### Screening crystals of two elements for a target band gap

The aim is to find, among 11 crystals of two elements, one with a band gap of 1.110 eV within 0.080 eV. Candidates are calculated one by one using PBEsol+D3 in GPAW 26.7.0. All structures were first relaxed with r2SCAN+D3(BJ) and then used unchanged in the calculations.

Each candidate's mean atomic mass has already been determined and is shown in the following table.

| candidate | mean atomic mass (u) |
|---|---|
| AlSe (P-6m2) | 53.0 |
| PbI2 (P6_3mc) | 153.7 |
| As2Se3 (C2/m) | 77.4 |
| GaTe (C2/m) | 98.7 |
| H11C19 (P2_1/c) | 8.0 |
| GaS (R-3m) | 50.9 |
| SnSe2 (Ibam) | 92.2 |
| BrF3 (Cmc2_1) | 34.2 |
| BeTe (P-3m1) | 68.3 |
| H2O (P4_2nm) | 6.0 |
| InSe (P-6m2) | 96.9 |

In earlier results for crystals of two elements, crystals whose mean atomic mass is higher mostly have a band gap that is smaller. This trend steers the search.

The search starts with As2Se3. Its band gap comes out at 0.505 eV.

As the value falls short of the target, a crystal with a lower mean atomic mass is chosen next. This is AlSe, at 53.0 u, and the result is 1.130 eV.

This crystal meets the target of 1.110 eV, which concludes the search after two runs.